Which of 11 crystals of space group R-3m has a minimum direct gap of 1.37 eV, within 0.10 eV? The minimum direct gap is calculated for one candidate at a time with r2SCAN+D3(BJ) in GPAW. All structures had first been relaxed with PBE+D3(BJ). The properties were then calculated with another method.

We already know the mean atomic mass of each candidate. These values are listed here.

```
candidate  mean atomic mass (u)
Bi2S3                     102.8
Sb2S3                      67.9
Bi2Se3                    131.0
CdBr2                      90.7
Bi2Te3                    160.2
Sb2TeSe2                  105.8
GaS                        50.9
Bi2TeSe2                  140.7
CdCl2                      61.1
InCuCl4                    53.4
Bi2Te2Se                  150.4
```

The choice is guided by earlier results for crystals of space group R-3m. In these, the crystals with a higher mean atomic mass mostly have a smaller minimum direct gap.

We start with Sb2TeSe2, which gives 0.32 eV.

The result is below the target. The next choice is a crystal with a lower mean atomic mass: Sb2S3, at 67.9 u. It gives 0.34 eV.

The value is short of the target, so a crystal with a lower mean atomic mass comes next. For GaS, with 50.9 u, the result is 1.91 eV.

Linear estimate from the last two results: mean atomic mass about 56.7 u. The nearest remaining candidate, InCuCl4 at 53.4 u, gives 1.03 eV.

No crystal was found. To see why the search stops, compare two facts. First, the results so far and the search rule require a mean atomic mass between 50.9 u and 53.4 u. Second, none of the candidates not yet tried lies in that range. The result nearest to the range was 1.03 eV, for InCuCl4.